How to search crystals of two elements for a target density

Here we search among 11 crystals of two elements for a density of 12.63 g/cm³. A result within 0.40 g/cm³ counts as a match. We calculate the candidates one after another with PBE in VASP.

For each candidate, the mean atomic mass is already available. The table below lists it.

| candidate | structure | mean atomic mass (u) |
|---|---|---|
| Ho2O | I4/mcm | 115 |
| RbAl3 | Fm-3m | 42 |
| B2P | Cmmm | 18 |
| MoGe | NiAs type | 84 |
| Ho2O | P4_2/mnm | 115 |
| Si2N | P2/m | 23 |
| SrW2 | CdI2 type | 152 |
| ScW | P4/mmm | 114 |
| SrMo | P3_221 | 92 |
| W2Cl | cubic Laves | 134 |
| BP | Pmma | 21 |

Earlier calculations on crystals of two elements show a trend that guides our choice: crystals of this kind with a higher mean atomic mass mostly have a higher density.

1. First we take Si2N, for which the density is 3.17 g/cm³.
2. Too low, so next comes W2Cl with a higher mean atomic mass of 134 u, giving 11.88 g/cm³.
3. If we draw a straight line through the last two results, it reaches the target at a mean atomic mass of roughly 144 u. The closest remaining candidate is SrW2 (152 u), which gives 12.66 g/cm³.

This matches the target of 12.63 g/cm³, so this crystal is the one we were looking for. The search took three runs.